Which of 14 crystals of the Cu3Au type has an elastic constant C11 of 244 GPa, within 10 GPa? Candidates are calculated one by one with PET-OMat-S in UPET 0.3.1. The mean nearest-neighbour distance of every candidate is known from earlier calculations and listed below.

```
candidate  mean nearest-neighbour distance (Å)
PdRh3                                    2.727
V3Pd                                     2.707
AlNi3                                    2.514
VRu3                                     2.687
AgRu3                                    2.745
ZrZn3                                    2.879
Mg3Ni                                    2.919
La3Pb                                    3.593
Mg3Al                                    3.098
TiPd3                                    2.774
ScPd3                                    2.833
InFe3                                    2.696
AlPt3                                    2.770
TiPt3                                    2.790
```

In earlier results on crystals of the Cu3Au type, mean nearest-neighbour distances and elastic constants C11 mostly move in opposite directions: a larger mean nearest-neighbour distance, a lower elastic constant C11. That guides the choice. ScPd3 comes first, with an elastic constant C11 of 178 GPa. Too low. A crystal with a smaller mean nearest-neighbour distance comes next: VRu3, at 2.687 Å. It gives 357 GPa. The last two points suggest, on a straight line, a mean nearest-neighbour distance of about 2.779 Å. With 2.774 Å, TiPd3 is the closest remaining choice, giving 250 GPa. Done in three runs: this crystal is the one that was looked for.